### Band gap across crystals that contain indium: finding a suitable candidate

This search covers 10 crystals that contain indium. The goal is a band gap of 3.3 eV within 0.1 eV, and candidates are calculated one after another using HSE06 in VASP. Keep in mind that the geometries come from an earlier relaxation with PBEsol. Each candidate's mean atomic mass is known beforehand and appears in the table below.

| candidate | structure | mean atomic mass (u) |
|---|---|---|
| ScGaIn2O6 | P-6m2 | 44.0 |
| NbInO4 | P-4m2 | 45.3 |
| Ga4In2Sb4AsP | P3m1 | 91.8 |
| GaInBAs3 | P3m1 | 70.0 |
| AlIn3As2P2 | Cm | 72.9 |
| InBPN | P3m1 | 42.7 |
| InAgTeSe | P1 | 107.3 |
| Na3In2CoO6 | C2/m | 37.8 |
| YSc4InN6 | C2/m | 39.0 |
| Al3Ga2InP6 | Cm | 43.4 |

In earlier results for crystals that contain indium, candidates with a higher mean atomic mass mostly showed a smaller band gap. That trend guides the selection here. The first candidate is ScGaIn2O6, and its band gap comes out at 3.5 eV. That is above the target, so the next candidate should have a higher mean atomic mass: NbInO4, whose mean atomic mass is 45.3 u. It gives 3.4 eV. That result is within the tolerance, so this crystal is the one sought.